## The biaxial strain in the (110) plane at which Sr2ZrSnO6 (I4/m) reaches a chosen mean nearest-neighbour distance

For Sr2ZrSnO6 (I4/m), the mean nearest-neighbour distance is to be brought to 2.2121 Å, within 0.0020 Å, by choosing the biaxial strain in the (110) plane. Calculations with PET-OMat-S in UPET 0.3.1 at different settings settle the question. Calculations are available only at -2, -1, 0, +1 and +2 %, so the answer has to be chosen from among these settings.

The first run, at +1 %, gives 2.2041 Å. As the value we have is too low, we use the fact that stretching a crystal usually moves its atoms apart to decide where to go next. This points to +2 %, for which the calculation gives 2.2127 Å. With this result inside the tolerance, the search is finished. By interpolation between the runs, the exact target of 2.2121 Å corresponds to about +1.93 %.